### Searching crystals of space group R3m for a chosen bulk modulus

Calculations with PET-MAD-S 1.6 in UPET search 13 crystals of space group R3m for a bulk modulus of 36.5 GPa, within 8.0 GPa, one candidate at a time. The following table reports the mean nearest-neighbour distance of each candidate as known from earlier calculations.

```json
[
  {"candidate": "ZnCdSe2", "mean nearest-neighbour distance (Å)": 2.50},
  {"candidate": "GaIn4P5", "mean nearest-neighbour distance (Å)": 2.49},
  {"candidate": "ZrHfN2", "mean nearest-neighbour distance (Å)": 2.12},
  {"candidate": "HfVSiN", "mean nearest-neighbour distance (Å)": 2.23},
  {"candidate": "Al2TeC", "mean nearest-neighbour distance (Å)": 2.15},
  {"candidate": "ZrTaNb2N4", "mean nearest-neighbour distance (Å)": 2.20},
  {"candidate": "Si9Ge5", "mean nearest-neighbour distance (Å)": 2.38},
  {"candidate": "InBSbAs", "mean nearest-neighbour distance (Å)": 2.30},
  {"candidate": "TiWC", "mean nearest-neighbour distance (Å)": 2.10},
  {"candidate": "Rb3KZnP2", "mean nearest-neighbour distance (Å)": 2.88},
  {"candidate": "CoPdSeO", "mean nearest-neighbour distance (Å)": 2.07},
  {"candidate": "Na2Zr3Cl8", "mean nearest-neighbour distance (Å)": 2.65},
  {"candidate": "Mg4CdSe5", "mean nearest-neighbour distance (Å)": 2.58}
]
```

Earlier results for crystals of space group R3m show that those with a larger mean nearest-neighbour distance mostly have a lower bulk modulus, and this guides the choice of the next candidate. First in line is ZrTaNb2N4, with a calculated bulk modulus of 238.3 GPa. To bring the result down, the next candidate is Rb3KZnP2, whose mean nearest-neighbour distance of 2.88 Å is larger. It gives 16.8 GPa. Since the value is too low, the search moves to Na2Zr3Cl8, whose mean nearest-neighbour distance is smaller at 2.65 Å. Its result is 33.3 GPa. This matches the target of 36.5 GPa, and the search stops after three runs.